To find out at which biaxial strain in the (100) plane the density of WMo3Se6S2 (Cm) equals 7.356 g/cm³ to within 0.030 g/cm³, a series of r2SCAN+D3(BJ) calculations was run in the unnamed code. Only the settings -4.5, -3, -1.5 and 0 % were available for the runs.

The first run, at 0 %, gives 7.027 g/cm³. Physics gives a clear hint here: stretching a crystal usually lowers its density. With the value too low, the next setting to try was −1.5 %, and it produced 7.196 g/cm³. According to a straight line through the last two points, the target lies at about −2.9 %. The nearest setting that can be used is −3 %, which gives 7.370 g/cm³. As this falls within the allowed deviation from 7.356 g/cm³, the search stopped here, having taken three runs in total.

The following table brings together each of these runs, listed in the order they were done.

```
strain (%),density (g/cm³)
0,7.027
-1.5,7.196
-3,7.370
```